**The share of Al replaced by Ga at which AlCdSbTe (R3m) reaches the wanted band gap**

You wanted to know what share of Al replaced by Ga brings the band gap of AlCdSbTe (R3m) to 0.707 eV, give or take 0.070 eV. I ran HSE06 calculations in the unnamed plane-wave code to find out. The calculations can only be run at 0, 33.3, 66.7 and 100 %.

At 0 %, the starting point, the result was 1.696 eV. The first run used a setting at one end of the range, and its result was too high. That leaves only the settings on one side, so I tried 66.7 % next, which gave 0.939 eV. Fitting a straight line to the last two runs points to about 87 %. The run at 100 %, as close to that as the settings allow, gave 0.574 eV. None of the available settings gets within the tolerance. The target of 0.707 eV sits between the results for 66.7 % and 100 %, adjacent settings, and the better of them is 100 % with 0.574 eV. A linear interpolation suggests the target would be reached at about 88 %.